Search over share of As replaced by Si for Mo2As3P (Cm): the lattice parameter c should come to 7.6042 Å within 0.0050 Å. Calculations: PBEsol, VASP 6.6.1. Calculations can be done at 0, 5.56, 11.11 and 16.67 % only.

Starting at 0 %, the result is 7.6280 Å. First run at an extreme setting: the value is too high. All remaining settings lie on one side of it. Next is 11.11 %, with a result of 7.5957 Å. The results at 0 % and 11.11 % lie on either side of the target. 5.56 % lies between them and gives 7.6186 Å. No setting meets the tolerance. The target of 7.6042 Å lies between the results for 5.56 % and 11.11 %, two neighbouring settings, but neither is close enough. The closer one is 11.11 %, at 7.5957 Å. A straight line between the two results reaches 7.6042 Å at about 9.0 %.